### Which strain along [001] under uniaxial stress yields the wanted mean nearest-neighbour distance in Ca3TeC (Pm-3m)

The goal is the strain along [001] under uniaxial stress at which Ca3TeC (Pm-3m) has a mean nearest-neighbour distance of 2.715 Å, to within 0.001 Å. Each run uses TPSS in VASP 6.6.1. The choice of setting is limited to -2.25, -1.5, -0.75 and 0 %.

Start at 0 %. This gives 2.724 Å.

The result is too high, and stretching a crystal usually moves its atoms apart. So -1.5 % is the next setting. It yields 2.707 Å.

Assuming a straight line through the last two runs, the target falls at about -0.79 %. The nearest setting, -0.75 %, gives 2.715 Å.

This meets the target, 2.715 Å, within the tolerance. The search took three runs.